The task is to find the biaxial strain in the (001) plane that gives CsCdCl3 (cubic perovskite) a minimum direct gap of 2.203 eV, to within 0.009 eV. The runs use PW91 in FLEUR MaX-R8.1. Before these calculations, the crystal structures had been relaxed with PBEsol. Calculations are available only at the following settings: 0, +1, +2 and +3 %.

The first run, at 0 %, gives 2.373 eV. Starting at an extreme setting gave a value above the target. The remaining candidates therefore all lie on one side, and +2 % is tried next. The result is 2.257 eV. The linear estimate from the last two runs is about +2.9 %. We take +3 %, the nearest setting available, and obtain 2.198 eV. Here the result meets the tolerance, and the search ends.